Identification of a crystal with a prescribed Debye temperature among crystals that contain sulfur

A Debye temperature of 244 K, within 10 K, is sought among 10 crystals that contain sulfur. For this purpose, the candidates are calculated individually with UPET 0.3.1 at the PET-OMat-S level.

Values of volume per atom from earlier calculations are given below for all candidates.

```
candidate,structure,volume per atom (Å³)
SnS2,Pa-3,21.8
Li8SeS3,Pm-3m,16.0
LiGaS2,R-3m,16.8
ZnIn2S4,Ama2,25.0
Cu3AsSe3S,R3m,21.2
Cd3SeS2,I-4m2,27.4
Pb3TeSeS,P3m1,30.7
Ba2SnPbS4,P2_1,31.6
Cd4SeS3,P-43m,27.1
Y3Au3SeS5,R3,25.2
```

Earlier results for crystals that contain sulfur show that those with a larger volume per atom mostly have a lower Debye temperature. This was used to guide the choice of candidates. A first calculation is performed for SnS2 and yields a Debye temperature of 260 K. With the result above the target, ZnIn2S4 is selected next for its larger volume per atom of 25.0 Å³. This yields 244 K. As this value lies within the tolerance of the target, the search among the crystals was concluded with this candidate.